At what strain along [110] under uniaxial stress does the uniaxial stress of Cu3AsS4 (P-43m) reach -0.80 GPa, within 0.20 GPa? Calculations with PET-OMat-S in UPET 0.3.1 answer this. The available settings are -2, -1, +1 and +2 %. No others can be computed.

We start at -2 % and get -1.64 GPa. The value so far is too low. Since more stretching needs more tensile stress, the next setting is +1 %. It gives 0.70 GPa. The linear estimate from the last two runs is about -0.9 %. We take -1 %, the nearest available, and obtain -0.85 GPa. Close enough to the target of -0.80 GPa. The search ends after three runs.